To find the biaxial strain in the (001) plane at which the density of Zn2BeHgTe4 (Pm) comes to 5.66 g/cm³ (within 0.02 g/cm³), I ran MACE-MPA-0 calculations in MACE 0.3.16. As for the grid, it covers 0, +1.5, +3 and +4.5 % and nothing in between, since no other settings could be run.

At +3 %, the first calculation comes out at 5.76 g/cm³. Here the physics helps: stretching a crystal usually lowers its density. With the current value too high, the search moves to +4.5 %, giving 5.66 g/cm³. That matches 5.66 g/cm³ within tolerance, so the search is done.